At which biaxial strain in the (10-10) plane does the minimum direct gap of AlH3 (R-3c) reach 2.642 eV, within 0.030 eV? We answer this with PBEsol calculations in Quantum ESPRESSO. Runs can be performed at -1, 0, +1 and +2 %, but not at any intermediate setting.

We start at 0 %, which gives 2.589 eV. This is too low, and one run does not show which way to go, so we try +2 %, which gives 2.187 eV. Wrong direction. A run at -1 %, on the opposite side, gives 2.738 eV. We close the search with 0 % as the best setting, at 2.589 eV, though it is outside the tolerance. The target of 2.642 eV lies between the results for the neighbours -1 % and 0 %, and a straight line between them meets it at about -0.4 %.